Locating the biaxial strain in the (100) plane at which ZrGePb2O6 (Amm2) attains a given volume per atom

To establish the biaxial strain in the (100) plane that gives ZrGePb2O6 (Amm2) a volume per atom of 12.90 Å³ (tolerance 0.03 Å³), a series of PBEsol calculations was performed with the unnamed plane-wave code. Runs are available at -3.6, -2.4, -1.2 and 0 % and at no other settings.

At 0 %, the initial run gave a value of 13.48 Å³. The current result was too high, and given that stretching a crystal usually gives it more volume, the appropriate next setting was -2.4 %. This run returned 13.09 Å³.

A linear estimate based on the last two runs places the target near -3.6 %. We therefore calculated at -3.6 %, the closest available setting, and obtained 12.89 Å³. With this value inside the tolerance, the search was concluded.